### A survey of crystals of space group Cmmm in pursuit of a target density of states near the Fermi level

Which of 15 crystals of space group Cmmm has a density of states near the Fermi level of 0.21 states/eV per atom, within 0.02 states/eV per atom? The density of states near the Fermi level is calculated with rev-vdW-DF2 in CP2K, one candidate at a time.

The table below lists the candidates together with their mean nearest-neighbour distance, as obtained in earlier calculations.

<table>
<tr><th>candidate</th><th>mean nearest-neighbour distance (Å)</th></tr>
<tr><td>TaAl</td><td>2.82</td></tr>
<tr><td>Ta3NbC4</td><td>2.22</td></tr>
<tr><td>ZrTi2Si2Ge</td><td>2.62</td></tr>
<tr><td>LiTa2AgS6</td><td>2.49</td></tr>
<tr><td>NbAl</td><td>2.83</td></tr>
<tr><td>AlMo</td><td>2.70</td></tr>
<tr><td>TaW3</td><td>2.74</td></tr>
<tr><td>TiTa</td><td>2.83</td></tr>
<tr><td>RbNb2O5</td><td>2.12</td></tr>
<tr><td>TaW</td><td>2.78</td></tr>
<tr><td>WMo</td><td>2.74</td></tr>
<tr><td>AlW</td><td>2.69</td></tr>
<tr><td>TaMo</td><td>2.75</td></tr>
<tr><td>ZrSnSe4</td><td>2.69</td></tr>
<tr><td>TaMo3</td><td>2.73</td></tr>
</table>

In crystals of space group Cmmm, as earlier calculations show, a larger mean nearest-neighbour distance mostly coincides with a higher density of states near the Fermi level. The search takes this tendency as its guide.

1. The first calculation, for Ta3NbC4, yields 0.33 states/eV per atom.
2. With the value above the target, RbNb2O5 is chosen for its smaller mean nearest-neighbour distance of 2.12 Å. Its result is 0.22 states/eV per atom.

That matches the target of 0.21 states/eV per atom, so this crystal is the one being looked for.